### Search over pressure for a chosen elastic constant C13 of Al2O3 (R-3c)

The question is which pressure brings the elastic constant C13 of Al2O3 (R-3c) to 136.0 GPa, within 1.0 GPa. Each run uses PBEsol in VASP 6.6.1. Runs can be made at 0, 1.5, 3, 4.5 and 6 GPa and at no other settings.

The first run, at 6 GPa, gives 140.3 GPa. The first run used the extreme setting and gave a value that is too high, so only settings on one side remain. The next is 3 GPa, which gives 129.7 GPa.

The last two runs, joined by a straight line, point to about 4.8 GPa. 4.5 GPa is the closest available and gives 136.2 GPa. The result lies within tolerance, and the search is complete after three runs.